**Which of the crystals with the zinc-blende structure has the wanted minimum direct gap**

Which of these 9 crystals with the zinc-blende structure has a minimum direct gap of 5.87 eV, within 0.20 eV? I answered this with DD-RSH-CAM calculations in VASP 6.6.1, one candidate after another. The crystal structures were relaxed beforehand with r2SCAN, not with the method used here. Each candidate is listed with its mean atomic mass, known beforehand.

```
candidate,mean atomic mass (u)
AlSb,74.37
CdTe,120.00
AlAs,50.95
InP,72.90
ZnTe,96.49
BP,20.89
BeTe,68.31
BeO,12.51
ZnSe,72.18
```

I rely on a trend seen in earlier results for crystals with the zinc-blende structure: those with a higher mean atomic mass mostly have a smaller minimum direct gap. The first candidate is BeO, and its minimum direct gap comes out as 11.63 eV. The result is too high. Next is AlSb, whose mean atomic mass is higher at 74.37 u, and it gives 2.12 eV. Going by a straight line through the last two results, the target lies near a mean atomic mass of 49.98 u. The closest remaining candidate is AlAs, at 50.95 u, which gives 2.84 eV. Too low, so I move to a lower mean atomic mass and pick BP (20.89 u). The result is 4.41 eV. I made four runs in total and stop here. The mean atomic mass of the wanted crystal should lie between 12.51 u and 20.89 u, according to the results and the guiding rule, yet no candidate left to try falls between those values. The closest I came was 4.41 eV, for BP.